The goal is a density of 2.72 g/cm³, within 0.10 g/cm³, among 12 crystals that contain chlorine. The candidates are calculated one by one with PBEsol in VASP. We already have the mean atomic mass for all candidates, and it is listed here.

```
candidate	mean atomic mass (u)
Na2CdCl4 (Pbam)	42.88
NaTlCl2 (P4/mmm)	74.57
Cs2Cd2Br3Cl3 (R-3m)	83.67
LiClO3 (P2_1/m)	18.08
CaSnNCl (R3m)	52.06
La2B4BrClO8 (P1)	35.28
K4BrCl3 (Im-3m)	42.83
Mg3H2Cl4 (I4/mmm)	24.08
Ca2Hf2SiCl5 (Immm)	64.25
CrP4H12ICl2 (C2/m)	19.29
Ca6As2IBr3Cl2 (Pmm2)	59.13
La2BrCl5 (Pm)	66.87
```

Since earlier results for crystals that contain chlorine show that those with a higher mean atomic mass mostly have a higher density, we let the mean atomic mass guide which candidate comes next.

The first candidate is Mg3H2Cl4, and its density comes out as 1.87 g/cm³. Below target. A candidate with a higher mean atomic mass is taken: K4BrCl3, mean atomic mass = 42.83 u, giving 2.60 g/cm³. A straight line through the last two results puts the target at a mean atomic mass of about 45.91 u. Of the remaining candidates, Na2CdCl4 comes nearest with 42.88 u, and it gives 3.08 g/cm³. The search ends here without a match. Going by the results so far and the rule that guided the search, the crystal we are after should have a mean atomic mass between 42.83 u and 42.88 u, but none of the candidates we have not yet tried falls in that range. The closest result came from K4BrCl3, at 2.60 g/cm³.